Among 11 crystals of three elements, one with a minimum direct gap of 3.31 eV is sought. The tolerance is 0.10 eV. Candidates are calculated one after the other with LDA in SIESTA 5.4.2. Relaxation of the structures was done first, with HSE06.

Each candidate's mean atomic mass is given in the following table.

| candidate | structure | mean atomic mass (u) |
|---|---|---|
| HfCdO3 | R-3 | 67.8 |
| MgSiO3 | Cmcm | 20.1 |
| CdSnO3 | R-3 | 55.8 |
| Si3Ge3N8 | R3 | 29.6 |
| Al2BAs3 | Imm2 | 48.3 |
| MgCN2 | R-3m | 16.1 |
| CdPb4Te5 | C2/m | 157.9 |
| ZnHgS2 | R3m | 82.5 |
| GaCuS2 | I-42d | 49.3 |
| AlAgSe2 | I-42d | 73.2 |
| SrCa4O5 | C2/m | 32.8 |

Among crystals of three elements, a higher mean atomic mass mostly goes with a smaller minimum direct gap. Earlier results show this. The choice of candidate follows from it.

A first calculation for Al2BAs3 gives 1.07 eV. The value falls short. A lower mean atomic mass should help. MgCN2 has 16.1 u and gives 4.50 eV. The last two results suggest, on a straight line, a mean atomic mass of about 27.3 u. The nearest candidate still open is Si3Ge3N8 (29.6 u). Its result is 3.32 eV. It matches the target of 3.31 eV. The search stops after three runs.